The question here is which of 11 crystals that contain sodium has a band gap of 1.69 eV, within 0.20 eV, where the band gap is calculated with PBEsol in SIESTA one candidate at a time. The table below collects the formation energy for every candidate, taken from earlier calculations.

| candidate | structure | formation energy (eV/atom) |
|---|---|---|
| Na2CdSnS4 | I-42m | -0.836 |
| Na2TlBC2 | P-6m2 | 1.190 |
| Na2Ag8Te3Se3 | Pmm2 | -0.145 |
| Na2SO4 | Fddd | -1.839 |
| NaMgF3 | cubic perovskite | -3.303 |
| NaSnHBr2 | P4/mmm | -0.787 |
| NaLiHgTe2 | P-4m2 | -0.567 |
| NaSn2As2 | R-3m | -0.276 |
| KNaI2O8 | R-3m | -0.483 |
| KNaTe | P4/nmm | -1.049 |
| Na4LiF5 | I4/mmm | -2.862 |

The choice is guided by a pattern seen in earlier results for crystals that contain sodium: a higher formation energy mostly comes with a smaller band gap.

1. The first candidate is NaSnHBr2, and its band gap comes out as 0.00 eV.
2. Because the result is too low, we choose KNaTe next, whose formation energy of -1.049 eV/atom is lower. Its value is 1.99 eV.
3. The target lies below this value. The next crystal should have a higher formation energy, and Na2CdSnS4, at -0.836 eV/atom, is chosen. Its result is 1.93 eV.

The search ends here without a match. Going by the results so far and the rule that guided the search, the crystal we are after should have a formation energy between -0.836 eV/atom and -0.787 eV/atom, but none of the candidates we have not yet tried falls in that range. The closest result came from Na2CdSnS4, at 1.93 eV.